The task is to find, among 12 crystals that contain arsenic, a crystal with a bulk modulus of 63.4 GPa, within 1.0 GPa. Candidates are calculated one after another with PET-MAD-S 1.6 in UPET.

The table below lists the volume per atom of every candidate, taken from earlier calculations.

\begin{tabular}{lr}
\hline
candidate & volume per atom (Å³) \\
\hline
Al5As3P2 (Imm2) & 21.9 \\
Ga5As4P (R3m) & 22.3 \\
Al3InAs4 (P-43m) & 24.2 \\
Zn2GeSnAs4 (I-4) & 23.9 \\
Al3Ga3As5N (Pm) & 20.3 \\
AlGaAsN (Pmm2) & 16.1 \\
BaSrCdAs2 (P3m1) & 30.6 \\
GaIn3As4 (P-43m) & 27.0 \\
Al2In4As3N3 (Cm) & 19.3 \\
GaIn4As3P2 (Imm2) & 26.2 \\
Al5In2SbAsP5 (Cm) & 23.4 \\
Al3In2Sb2As3 (Cm) & 27.6 \\
\hline
\end{tabular}

In earlier results for crystals that contain arsenic, the volume per atom and the bulk modulus mostly move in opposite directions: a larger volume per atom goes with a lower bulk modulus. This is used to select the next candidate. We begin with GaIn4As3P2, which gives 60.2 GPa. The result falls short of the target. The next candidate therefore has a smaller volume per atom: Al3InAs4 (24.2 Å³), which gives 64.0 GPa. With this value the target of 63.4 GPa is met within the tolerance, and this crystal is taken as the one sought.